### Tuning the in-plane stress of Si3Sn (P3m1) by biaxial strain in the (0001) plane

We look for the biaxial strain in the (0001) plane that brings the in-plane stress of Si3Sn (P3m1) to 3.589 GPa, within 0.400 GPa, calculating each setting with r2SCAN in GPAW. We can only run the calculations at -2, -1, +1 and +2 %.

We start at -1 % and get -1.927 GPa. Our value is too low, and more stretching needs more tensile stress. The search therefore moves to +2 %, where we get 3.433 GPa. The value lies within the tolerance of the target, so no further runs are needed.